For NiWO4 (P2/c), we are looking for the strain along [001] under uniaxial stress that gives a volume per atom of 10.51 Å³ within 0.01 Å³. Each run is an r2SCAN calculation in VASP. For now, the set of settings we can run is limited to -3.6, -2.4, -1.2 and 0 %.

The first run, at -2.4 %, gives 10.55 Å³.

So far the result is too high. Since stretching a crystal usually gives it more volume, we moved to -3.6 % next, and that gave 10.51 Å³. That is within the tolerance, so the search ends here after two runs.